Among 14 crystals of three elements, one with a transverse speed of sound of 2.616 km/s (tolerance 0.090 km/s) is sought. Candidates are calculated one after the other with PET-OMAD-S in UPET.

Earlier calculations provide the volume per atom for every candidate, as summarised below.

| candidate | volume per atom (Å³) |
|---|---|
| HfMo2Si6 (C222) | 14.0 |
| Zn4SeS3 (P-43m) | 20.0 |
| Ga3BiP2 (I-4m2) | 23.4 |
| Ag2W3O9 (P-3m1) | 12.4 |
| TaNb2Ru3 (P4/mmm) | 15.5 |
| GeSn3C2 (I-4m2) | 19.5 |
| Al2AsP (R-3m) | 17.0 |
| Cd2SeS (Cm) | 26.4 |
| SrHfPt2 (Amm2) | 21.5 |
| Ti2PtW (P4/mmm) | 15.2 |
| LiSbTe2 (R-3m) | 27.3 |
| AlIn3As4 (P3m1) | 26.9 |
| HfTi3N2 (Amm2) | 12.8 |
| Ga6Sb5As (Cm) | 27.5 |

In earlier results for crystals of three elements, crystals with a larger volume per atom were mostly found to have a lower transverse speed of sound. This is taken into account when selecting the next candidate.

We start with Cd2SeS, which gives 1.712 km/s.

Since the value is too low, the next candidate is GeSn3C2, with a smaller volume per atom of 19.5 Å³. Its result is 2.678 km/s.

This crystal is the one sought, and the search ends with two runs in total.